To find which of 9 crystals that contain mercury comes within 6 cm⁻¹ of a maximum zone-centre phonon frequency without LO shift of 187 cm⁻¹, I ran r2SCAN in GPAW 26.7.0 for one candidate at a time. Below is the bulk modulus of each candidate, taken from earlier calculations.

| candidate | structure | bulk modulus (GPa) |
|---|---|---|
| SrHg | CsCl type | 32.5 |
| Zn3HgTe4 | P3m1 | 46.1 |
| GaCuHg2Te4 | I-4 | 46.7 |
| ZnCdHgS3 | P3m1 | 63.5 |
| Zn3HgSe2S2 | P3m1 | 65.4 |
| Zn3HgSe4 | P-4m2 | 61.3 |
| ZnCdHgSe3 | P3m1 | 53.8 |
| MgHg2S3 | P3m1 | 58.0 |
| ZnCdHgTe3 | P3m1 | 42.5 |

In earlier results for crystals that contain mercury, the maximum zone-centre phonon frequency without LO shift was mostly higher where the bulk modulus was higher. I took this as the guide for the search.

For ZnCdHgTe3, the first candidate, the result is 175 cm⁻¹. The value is too low, so a higher bulk modulus is needed. Zn3HgTe4, at 46.1 GPa, gives 190 cm⁻¹. This is the crystal in question. The search is finished after two runs.